**Search for the biaxial strain in the (0001) plane that gives GeSn2Te3 (P-3m1) the wanted volume per atom**

Calculations with MS2 (VASP) were used to establish which biaxial strain in the (0001) plane brings the volume per atom of GeSn2Te3 (P-3m1) to 29.45 Å³, with a tolerance of 0.04 Å³. Only the settings -2, -1, 0, +1 and +2 % were accessible in the calculations.

A value of 29.07 Å³ is obtained in the first run, at 0 %.

So far the result is too low, and stretching a crystal usually gives it more volume. The search therefore moves to +2 %, where the value is 29.45 Å³. The result meets the target of 29.45 Å³ within the tolerance, which ends the search.